There are 11 crystals of space group I-4m2 to choose from, and the one wanted has an effective electron mass of 0.516 mₑ, to within 0.050 mₑ. Its effective electron mass is found by calculations with PBE in SIESTA 5.4.2, done for one candidate after another.

The following table shows the minimum direct gap of the candidates, which is known from earlier calculations.

\begin{tabular}{lr}
\hline
candidate & minimum direct gap (eV) \\
\hline
NbSi2BiO8 & 1.130 \\
Al3Ga2In2As7 & 0.504 \\
Zn4CdSe5 & 1.129 \\
AlIn2AsP2 & 0.809 \\
CsGaF4 & 5.373 \\
GaTlF4 & 4.526 \\
Y2ScInN4 & 0.786 \\
ZrHfSi2O8 & 4.867 \\
Zn4CdS5 & 1.901 \\
Si4SnC5 & 1.232 \\
Al2GaSb3 & 0.616 \\
\hline
\end{tabular}

Among crystals of space group I-4m2, a larger minimum direct gap has mostly been found together with a larger effective electron mass in earlier results, so this helped decide which candidate to try next.

The search starts with Al3Ga2In2As7, which gives 0.039 mₑ.

This is too low, so the next candidate has a larger minimum direct gap: Zn4CdS5, with 1.901 eV. It gives 0.161 mₑ.

Since the result is below the target, a crystal with a larger minimum direct gap is chosen next. This is GaTlF4, whose minimum direct gap is 4.526 eV, and it gives 0.615 mₑ.

At this point the search has to end. The results so far, read together with the rule we followed, point to a minimum direct gap somewhere between 1.901 eV and 4.526 eV, but there is no candidate left to try in that interval. Of the three runs, the one for GaTlF4 came nearest, giving 0.615 mₑ.